### Screening crystals of space group Cmme for a chosen formation energy

Using r2SCAN in VASP 6.6.1, we calculate the formation energy of 11 crystals of space group Cmme one at a time until we find one that reaches −0.3762 eV/atom within 0.0300 eV/atom. From earlier calculations we already know the mean nearest-neighbour distance of each candidate, as listed in the following table.

```
candidate  mean nearest-neighbour distance (Å)
Mg3AsP                                   2.606
HfMoSi4                                  2.608
NbMo                                     2.728
ZrMoSi4                                  2.593
Al2CuIr                                  2.543
HfCoPtSi2                                2.388
HfCoPdSi2                                2.391
Zn3AsP                                   2.464
MgCuO2                                   2.014
HfCoNiSi2                                2.350
TiWSi4                                   2.621
```

Among crystals of space group Cmme, a larger mean nearest-neighbour distance has mostly gone together with a higher formation energy in earlier results. We use this trend to decide which candidate to try next. The search opens with Zn3AsP, whose calculated formation energy is −0.0531 eV/atom. This is too high, so a crystal with a smaller mean nearest-neighbour distance is chosen next: HfCoPtSi2, with a mean nearest-neighbour distance of 2.388 Å. It gives −0.7631 eV/atom. By a linear estimate from the last two results, the target should lie at a mean nearest-neighbour distance of about 2.429 Å. The candidate left that comes nearest is HfCoPdSi2, with 2.391 Å, and its result is −0.6771 eV/atom. So the search comes to an end without finding the crystal. If the guiding rule holds, its mean nearest-neighbour distance ought to lie between 2.391 Å and 2.464 Å, and the results gathered so far agree with that, but no candidate we have not yet tried has a mean nearest-neighbour distance in this range. The closest value we obtained was −0.6771 eV/atom, for HfCoPdSi2.